Among 11 films that contain silicon, we look for one with an ionisation energy of 9.82 eV, to within 0.20 eV. Each candidate is calculated in turn with PBE0@PBE, using GPAW 26.7.0. The crystal structures were relaxed beforehand with PBEsol.

From earlier calculations we already know the band gap of every candidate. They are collected here.

\begin{tabular}{lrrr}
\hline
candidate & crystal structure & film & band gap (eV) \\
\hline
Si3Ge2(110) & C2/m & 7.7 Å, H-capped & 2.8 \\
Si3N4(0001) & P6\_3/m & 5.8 Å & 4.5 \\
SiO2(0001) & P3\_121 & 7.3 Å & 6.3 \\
SiTe2(110) & I-42d & 6.7 Å & 2.3 \\
Si5Se2O8(001) & – & 9 Å, Se at the surface & 4.3 \\
Si2Ge2SbN3O2(100) & – & 10 Å, Sb at the surface & 2.7 \\
ZrSiC2(11-20) & P6\_3mc & 8.2 Å & 2.3 \\
Si3F(111) & – & 9 Å, H-capped, F at the surface & 2.1 \\
Si3Ge(11-20) & R3m & 7.8 Å, H-capped & 2.5 \\
Si2Ge(010) & C2/m & 7.8 Å, H-capped & 2.5 \\
SiC(10-10) & wurtzite & 10.7 Å, H-capped & 4.4 \\
\hline
\end{tabular}

In earlier results for films that contain silicon, the band gap and the ionisation energy mostly rise together: a larger band gap tends to come with a higher ionisation energy. This informs which candidate we take. The search begins with Si3Ge2(110), whose ionisation energy turns out to be 5.56 eV. We are below the target, so we move to a larger band gap and take SiO2(0001) (6.3 eV). The result is 10.27 eV. The result exceeds the target. Next comes Si3N4(0001), with a smaller band gap of 4.5 eV, and it gives 7.46 eV. The search closes here without finding the crystal. From what we have computed, and from the rule that steered us, its band gap ought to lie between 4.5 eV and 6.3 eV. There is, however, no remaining candidate in that range. Of everything tried, SiO2(0001) came closest, with 10.27 eV.